The task is to find the biaxial strain in the (0001) plane at which MoTeSe (P-3m1) has a volume per atom of 23.52 Å³, to within 0.03 Å³. Calculations with rev-vdW-DF2, run in Quantum ESPRESSO, are used for this. Only the settings 0, +0.5, +1 and +1.5 % can be computed.

A first calculation at 0 % gives 23.00 Å³.

The current value is too low, and stretching a crystal usually gives it more volume. Accordingly, +1 % is chosen next. It gives 23.34 Å³.

The last two results, joined by a straight line, meet the target at about +1.53 %. At +1.5 %, the available setting closest to this, the result is 23.52 Å³.

This is within the tolerance, so the search ends.